Goal: a density of 5.65 g/cm³ for GeAs2Te2S2 (Cm), within 0.05 g/cm³, by tuning the pressure. Calculations: PBEsol in GPAW. My runs have to be done at one of 0, 2, 4 and 6 GPa.

Run 1 at 0 GPa: 5.08 g/cm³. Result is too low. From physics, pressure raises the density. Next I ran 4 GPa, and it gave 5.66 g/cm³. This is within tolerance, so the search ends after two runs.